Task: set the strain along [001] under uniaxial stress so that the band gap of SrSi6N8 (Imm2) is 3.194 eV, within 0.010 eV. Method: PBEsol. Program: VASP. Calculations can be done at -4.5, -3, -1.5 and 0 % and at no other setting.

The search starts at 0 %. The result is 3.118 eV. The value from the first run is too low. That run used an extreme setting, so only one direction is left. We take -1.5 % next. The result is 3.192 eV. This is close enough. The search stops.